**A worked search: the bulk modulus of crystals that contain gallium**

In this example we had 14 crystals that contain gallium and wanted to find one with a bulk modulus of 178.02 GPa, within 7.00 GPa. We calculated the bulk modulus with SevenNet-l3i5+D3(BJ) in SevenNet 0.13.0, one candidate at a time.

Earlier calculations had given us the volume per atom for each candidate. The table below lists them.

| candidate | structure | volume per atom (Å³) |
|---|---|---|
| Al2GaB3N6 | Cm | 8.79 |
| Sc8AlGaN10 | R-3m | 10.75 |
| GaAgTe2 | I-42d | 30.19 |
| AlGa2InSbAs3 | Cm | 25.90 |
| AlGaB2N4 | Amm2 | 8.24 |
| Ga4TeSe3 | P3m1 | 26.25 |
| Ga6TeSe5 | Cm | 25.61 |
| ScGa2InO6 | P-3m1 | 11.44 |
| Ga3In2SbAs4 | R3m | 26.35 |
| Al5GaN6 | P31m | 10.58 |
| Al2GaInO6 | R3 | 9.82 |
| Y2Al3GaIn2O12 | R3 | 11.19 |
| Sr3TaGa3Si2O14 | P321 | 13.34 |
| GaInS3 | R3c | 20.30 |

Among crystals that contain gallium, a larger volume per atom had mostly gone together with a lower bulk modulus in earlier results. This pattern helped us decide which candidate to try.

1. The search started with Sc8AlGaN10. The calculation gave 210.48 GPa.
2. Since the value was too high, the next candidate needed a larger volume per atom. We took Sr3TaGa3Si2O14 (13.34 Å³), which gave 100.12 GPa.
3. We drew a straight line through the last two results. It reached the target at a volume per atom of about 11.51 Å³, so we took ScGa2InO6, the closest remaining candidate at 11.44 Å³. It gave 178.30 GPa.

Since this matched the target of 178.02 GPa closely enough, we had found the crystal we wanted.